## Searching among crystals of space group P-4m2 for a given elastic constant C33

Which of 9 crystals of space group P-4m2 has an elastic constant C33 of 152 GPa, to within 8 GPa? The elastic constant C33 is calculated with PET-OMat-S+D3(BJ) in UPET, one candidate at a time. The table below gives the volume per atom of each candidate, taken from earlier calculations.

```
candidate,volume per atom (Å³)
ZrTiCo2P2,13.97
YInN2,16.89
Ga4Sb2AsP,25.05
ZrTiCo2As2,15.11
Al4AsP3,20.85
ZrTiCo2Sb2,17.36
ZrTiCo2Bi2,18.55
HgICl,33.95
ScInN2,15.03
```

For crystals of space group P-4m2, earlier results indicate that the elastic constant C33 is mostly lower where the volume per atom is larger. We let this steer the search.

We begin with ZrTiCo2Sb2, and its elastic constant C33 is found to be 288 GPa.

To bring the value down, we move to Ga4Sb2AsP, whose volume per atom of 25.05 Å³ is larger. Its result is 91 GPa.

A straight line through the last two results puts the target at a volume per atom of about 22.67 Å³. Of the candidates left, Al4AsP3 (20.85 Å³) comes nearest, and it gives 123 GPa.

Too low, so a smaller volume per atom is wanted. We take ZrTiCo2Bi2 (18.55 Å³), which yields 262 GPa.

After four runs, the position is as follows. The search rule and the values already obtained place the wanted volume per atom between 18.55 Å³ and 20.85 Å³, yet no remaining candidate lies within those limits. The nearest we came was Al4AsP3, with 123 GPa.